Screening crystals that contain antimony by band gap

Among 11 crystals that contain antimony, we want the one that reaches a band gap of 0.934 eV, within 0.070 eV. We compute the band gap with HSE06 in VASP, one crystal after another. We take the crystal structures as relaxed beforehand with PBEsol, and compute everything here on top of them. Here is the mean atomic mass for all the candidates, known before we begin:

| candidate | mean atomic mass (u) |
|---|---|
| Al4SbAs2P (I-42m) | 51.31 |
| In4HgSb4Se (Cm) | 122.59 |
| InBSbAs (P3m1) | 80.58 |
| InBiSb2 (P-4m2) | 141.83 |
| SbI (NiAs type) | 124.33 |
| In3Sb2As (I-4m2) | 110.48 |
| Ga2InSb3 (P3m1) | 103.26 |
| BaSb2O6 (P-31m) | 52.98 |
| NaCdSb (P4/nmm) | 85.72 |
| Ca4BiSbO (I4mm) | 72.44 |
| YPtSb (half-Heusler) | 135.25 |

For crystals that contain antimony, earlier results tell us something useful: when the mean atomic mass is higher, the band gap is mostly smaller. So we let the mean atomic mass steer the search.

We begin with In4HgSb4Se and get 0.164 eV.

That is too low, so we pick a crystal with a lower mean atomic mass: Ga2InSb3, at 103.26 u, which gives 0.406 eV.

We take a linear estimate through the last two results: a mean atomic mass of about 61.09 u. The best match left is BaSb2O6, at 52.98 u, which gives 4.663 eV.

Too high. We move to a higher mean atomic mass and take NaCdSb, whose mean atomic mass is 85.72 u. It gives 0.870 eV.

Here we find it: this is the crystal we are after.